Which of the point defects in crystals that contain oxygen has the change in volume per atom we need

I went looking among 15 point defects in crystals that contain oxygen for one with a change in volume per atom of 2.75 % (tolerance 0.40 %), running Quantum ESPRESSO with PBE on one candidate after another.

Here is the distance to the site's neighbours for each candidate, taken from earlier calculations:

\begin{tabular}{lrrr}
\hline
candidate & crystal structure & defect & mean distance to neighbours (Å) \\
\hline
SrZrO3 & Imma & Hf-doped, cell of 30 atoms & 2.10 \\
TaInSi2O8 & I-4m2 & Ti-doped, cell of 48 atoms & 2.18 \\
Hf3TiO8 & P-43m & Si-doped, cell of 48 atoms & 1.69 \\
AlInCdO4 & R3m & Sn-doped, cell of 28 atoms & 2.06 \\
ZrO2 & Ccce & 25\% N, −3.6\% biaxial strain in the (110) plane & 2.44 \\
W3MoO12 & Pmm2 & V-doped, cell of 32 atoms & 1.83 \\
HfTiNi2O6 & R3 & Sb-doped, cell of 40 atoms & 2.26 \\
Y2TaNbO8 & C2 & 6.25\% N & 1.98 \\
AlGaO3 & R-3 & Pb-doped, cell of 40 atoms & 2.27 \\
MgSiO3 & Imm2 & B-doped, cell of 30 atoms & 1.83 \\
Mg5ZnO6 & P2/m & P-doped, cell of 24 atoms & 2.37 \\
MgZnO2 & P3m1 & F-doped, cell of 36 atoms & 2.19 \\
Li2TaNbO6 & R3 & Cd-doped, cell of 40 atoms & 2.36 \\
TiSnPb2O6 & I4mm & 8.33\% F & 2.24 \\
La2O3 & P-3m1 & As-doped, cell of 30 atoms & 3.09 \\
\hline
\end{tabular}

From what we already know about point defects in crystals that contain oxygen, a larger change in volume per atom usually comes with a larger distance to the site's neighbours. That guided the next pick.

The first candidate was Ti-doped TaInSi2O8. Its change in volume per atom is −0.97 %.

That was too low. I tried ZrO2 with 25% N next, with a distance to the site's neighbours of 2.44 Å, which is larger, and found 2.56 %.

So this one fits, and I did not need to look further.